### Finding the right strain along [001] under uniaxial stress for a chosen Debye temperature in C (diamond)

The goal is a Debye temperature of 2240 K for C (diamond), give or take 2 K. The question is what strain along [001] under uniaxial stress gets there. We use PBEsol calculations in Quantum ESPRESSO to find out. Runs were possible at a fixed set of settings only. These were -3, -2, -1 and 0 %.

The first run is at 0 %. It gives 2228 K. With −1 %, the value is 2241 K. This setting comes next because the first run, at one end of the range, gave a value that was too low. Only one side was left to try. The value is within the tolerance. No further runs are needed.